## A target surface energy sought within films with (0001) faces

From a set of 12 films with (0001) faces, a crystal with a surface energy of 0.51 J/m² (tolerance 0.07 J/m²) is sought. The calculations are carried out with PBE in VASP, for one candidate at a time. The following table lists the mean nearest-neighbour distance of the candidates, taken from previous calculations.

\begin{tabular}{lrrr}
\hline
candidate & crystal structure & film & mean nearest-neighbour distance (Å) \\
\hline
Fe2Ni9Pt(0001) & P-3m1 & 12.4 Å & 2.499 \\
Pr2O3(0001) & P-3m1 & 6.0 Å & 2.375 \\
Mg3Cd(0001) & P6\_3/mmc & 10.2 Å & 3.138 \\
Na3Sb(0001) & P6\_3/mmc & 9.5 Å & 3.113 \\
Zr3N2(0001) & R-3c & 7.9 Å & 2.156 \\
Mg3Au(0001) & P6\_3/mmc & 8.6 Å & 2.782 \\
Re(0001) & P6\_3/mmc & 11.2 Å & 2.685 \\
GaP(0001) & R-3m & 6.4 Å & 2.277 \\
Y2O3(0001) & R-3c & 5.1 Å & 2.112 \\
NbC(0001) & P6\_3/mmc & 4.4 Å & 2.149 \\
HfPd3(0001) & P6\_3/mmc & 20.9 Å & 2.767 \\
Au(0001) & hcp & 7.3 Å & 2.922 \\
\hline
\end{tabular}

In earlier results for films with (0001) faces, those with a larger mean nearest-neighbour distance have, for the most part, a lower surface energy. The selection of candidates takes this into account. For the first candidate, Y2O3(0001), the calculation yields 1.26 J/m². Too high, so Fe2Ni9Pt(0001) is tried next, with a larger mean nearest-neighbour distance of 2.499 Å. Its result is 2.09 J/m². For Fe2Ni9Pt(0001) the value moved in the wrong direction. This indicates that the mean nearest-neighbour distance does not fully determine the result, and the search goes on. With the value too high, Mg3Cd(0001) is chosen next for its larger mean nearest-neighbour distance of 3.138 Å. The calculation returns 0.55 J/m². The result is within the tolerance, and the search ends with this crystal.